## Screening point defects in crystals that contain silicon for a chosen substitution energy

With MACE-MPA-0 in MACE, the substitution energy of 13 point defects in crystals that contain silicon is calculated in turn to find one within 0.10 eV of 0.96 eV.

The table lists the change in volume per atom of each candidate from earlier calculations.

```
candidate   crystal structure                      defect  change in volume (%)
Co3Ni2Si10               C2/m  Cu-doped, cell of 30 atoms                  1.01
NiSi2                fluorite  Sc-doped, cell of 24 atoms                  4.48
Ti2WMoSi4                Pmm2  Pb-doped, cell of 32 atoms                  2.88
Be2SiGeAs4                I-4  Ga-doped, cell of 40 atoms                  0.95
CoNiSi4                P4/nmm  As-doped, cell of 48 atoms                  0.47
HfSiO4                   Cmmm  Sb-doped, cell of 24 atoms                  5.54
NiPtIr2Si4                 Pm  Sb-doped, cell of 32 atoms                  2.14
MoSi3C4                  P3m1   P-doped, cell of 32 atoms                  2.75
CaSi2                    R-3m  Sr-doped, cell of 24 atoms                  1.34
Si2N2O                 Cmc2_1   S-doped, cell of 30 atoms                  2.91
ZrSiC2                    R3m  Hf-doped, cell of 28 atoms                 −0.09
Ti7TaSi8                 Pmmm  Mg-doped, cell of 32 atoms                 −0.37
TaInSi2O8               I-4m2  Cd-doped, cell of 48 atoms                  0.88
```

Earlier results for point defects in crystals that contain silicon show that those with a larger change in volume per atom mostly have a higher substitution energy. This guides the choice.

Calculated first, Pb-doped Ti2WMoSi4 gives 2.82 eV. This is above the target. A candidate with a smaller change in volume per atom should help, and As-doped CoNiSi4 has one, at 0.47 %. Its result is 0.90 eV. This is the crystal that was looked for, and the search ends.